### Finding the pressure that gives Ru (hcp) a wanted volume per atom

Using EAM in LAMMPS, the volume per atom of Ru (hcp) is calculated at several values of the pressure until it comes to 13.36 Å³, within 0.01 Å³. The available settings are 0, 4, 8, 12 and 16 GPa. Runs at other values are not possible.

At 8 GPa the result is 13.41 Å³. The value so far is too high. Since pressure lowers the volume per atom, the next setting should lie on the side that corrects this, so the next run uses 12 GPa. It gives 13.36 Å³. Since this lies within the tolerance, the setting is accepted and the search ends.